### Tuning the density of CdSnO3 (C2/m) by biaxial strain in the (100) plane

For CdSnO3 (C2/m), which biaxial strain in the (100) plane gives a density of 6.734 g/cm³ within 0.010 g/cm³? Calculations with PBEsol in VASP 6.6.1 decide. The admissible settings are 0, +0.8, +1.6 and +2.4 %, and no others.

First result, at 0 %, is 6.758 g/cm³.

The value is too high. Given that stretching a crystal usually lowers its density, the appropriate next setting is +0.8 %. The run with +0.8 % gives 6.690 g/cm³. Search ended without a match. Adjacent settings 0 % and +0.8 % bracket 6.734 g/cm³, yet neither is within the tolerance. The nearer result is that of 0 %, 6.758 g/cm³. By linear interpolation, the target would be reached at about +0.28 %.